BP (zinc blende): the pressure for a given lattice thermal conductivity at 300 K

This search looks for the pressure that gives BP (zinc blende) a lattice thermal conductivity at 300 K of 506.0 W/(m K) ± 6.0 W/(m K). The runs are made with PET-MAD-S 1.6 in UPET 0.3.1. The available settings are limited to 0, 2, 4, 6 and 8 GPa.

The search begins at 6 GPa, which gives 536.1 W/(m K). The value is above the target. With one point the direction is unknown. A second run at 2 GPa gives 479.8 W/(m K). The linear estimate from the last two runs is about 3.9 GPa. The next run uses the nearest available setting, 4 GPa, and gives 507.7 W/(m K). This matches the target of 506.0 W/(m K) within the tolerance. The search stops here.